This entry follows a search through 11 crystals of space group R-3m for an elastic constant C12 of 177.73 GPa, within 5.00 GPa. Each candidate is calculated in turn with GFN1-xTB, using tblite 0.8.0.

Earlier calculations have already provided the volume per atom for all candidates. They are:

```
candidate    volume per atom (Å³)
SiSn4                        31.4
Si5CN8                        8.5
AlP                          22.8
Al2AsP                       16.8
Ti4VC5                        9.4
CuAg3Br2Cl2                  21.8
Si5SnN8                       9.3
ZnPb6Se7                     25.5
ZnPb3Se4                     24.9
Ti4MoC5                       9.9
Ti5C2N3                       9.5
```

Since earlier results for crystals of space group R-3m show a larger volume per atom mostly going with a lower elastic constant C12, the search follows that pattern when choosing candidates. The first candidate is AlP, with an elastic constant C12 of 34.29 GPa. Since that is too low, we pick Si5CN8, whose volume per atom is smaller at 8.5 Å³. Its result is 249.10 GPa. Too high. We move to a larger volume per atom and try CuAg3Br2Cl2 (21.8 Å³), which gives 49.67 GPa. Too low. We move to a smaller volume per atom and try Ti4VC5 (9.4 Å³), which gives 180.94 GPa. That fits, so the search stops with this crystal.